Question: which of 8 point defects in crystals that contain indium has a maximum gap near the Fermi level of 0.41 eV, within 0.05 eV? The maximum gap near the Fermi level is calculated for one candidate at a time with r2SCANh in the unnamed code.

Below are the candidates with their change in volume per atom, obtained in earlier calculations.

\begin{tabular}{lrrr}
\hline
candidate & crystal structure & defect & change in volume (\%) \\
\hline
ZnIn2SnAs4 & I-42m & P-doped, cell of 32 atoms & -0.66 \\
MgInAg2F7 & Imma & Tl-doped, cell of 44 atoms & 0.74 \\
CrIn2TeO8 & Cmmm & N-doped, cell of 24 atoms & 0.65 \\
InN & wurtzite & Na-doped, cell of 48 atoms & 0.77 \\
InCuSe2 & I-42d & Sc-doped, cell of 32 atoms & -0.11 \\
In3AgP2Se2 & P-4m2 & Tl-doped, cell of 32 atoms & 0.38 \\
GaInTe2 & I4/mcm & 6.25\% S & -1.14 \\
InAs & zinc blende & 12.5\% B & -7.69 \\
\hline
\end{tabular}

Guided by earlier results for point defects in crystals that contain indium, where a larger change in volume per atom mostly came with a larger maximum gap near the Fermi level, the search picks candidates accordingly.

First up is Sc-doped InCuSe2, at 0.96 eV. That is too high, so a crystal with a smaller change in volume per atom is next: GaInTe2 with 6.25% S, with a change in volume per atom of −1.14 %. It gives 0.42 eV. The crystal meets the requirement, so no further candidates are checked. Total: two runs.